Target linear thermal expansion coefficient at 300 K in crystals with the fcc structure: a candidate search

The question is which of 14 crystals with the fcc structure has a linear thermal expansion coefficient at 300 K of 7.3 ×10⁻⁶/K, within 0.6 ×10⁻⁶/K. The linear thermal expansion coefficient at 300 K is calculated for one candidate at a time with PET-OMAD-S in UPET 0.3.1.

Earlier calculations provide Debye temperature for all candidates, as summarised below.

| candidate | elastic Debye temperature (K) |
|---|---|
| Cu | 351 |
| Al | 482 |
| Mn | 463 |
| Pb | 91 |
| Sr | 134 |
| Fe | 705 |
| Au | 126 |
| Tc | 404 |
| Ca | 218 |
| Ag | 254 |
| Rh | 519 |
| Y | 232 |
| Ru | 562 |
| Pt | 186 |

For crystals with the fcc structure, earlier results show that a higher Debye temperature mostly goes with a smaller linear thermal expansion coefficient at 300 K. This was used to guide the choice.

For Rh, taken as the first candidate, 8.3 ×10⁻⁶/K is obtained. Too high a value is obtained, so the search moves to a higher Debye temperature. Ru, at 562 K, gives 7.4 ×10⁻⁶/K. This is therefore the crystal that was being looked for, with the target of 7.3 ×10⁻⁶/K met within tolerance.